## The density of crystals of two elements and a search for a set value

The task is to find, among 9 crystals of two elements, a crystal whose density is 7.75 g/cm³ within 0.40 g/cm³. Each candidate is calculated in turn with PET-OMat-S, using UPET 0.3.1.

The table below lists the mean atomic mass of every candidate, known beforehand.

| candidate | structure | mean atomic mass (u) |
|---|---|---|
| Co5Cu3 | P-6m2 | 61 |
| CaC2 | rutile | 21 |
| Pt3Pb | Cu3Au type | 198 |
| ZnCo | CsCl type | 62 |
| FeF3 | R-3c | 28 |
| SmCd | CsCl type | 131 |
| V8Au | I4/mmm | 67 |
| TaCo3 | R-3m | 89 |
| GeSn | P-6m2 | 96 |

The choice of candidate rests on a trend from earlier results for crystals of two elements. Those with a higher mean atomic mass mostly show a higher density.

First comes FeF3, whose density is 3.42 g/cm³.

The result is too low. With a higher mean atomic mass of 67 u, V8Au is next and gives 8.01 g/cm³.

This is the crystal sought. It was found after two runs.